The task: find the biaxial strain in the (001) plane at which NbP (I4_1md) has a density of 6.567 g/cm³, within 0.010 g/cm³. We use PBE in VASP 6.6.1 for each run. Only a fixed set of settings can be run: -3, -2, -1 and 0 %.

The first run, at 0 %, gives 6.441 g/cm³. With the value too low, we look to what we know: stretching a crystal usually lowers its density. This points to −1 %, which gives 6.513 g/cm³. Draw a straight line through the last two results. It hits the target near −1.8 %. We run at −2 %, the closest setting we have, and get 6.572 g/cm³. The search ends here, after three runs, since this result meets the target within the tolerance.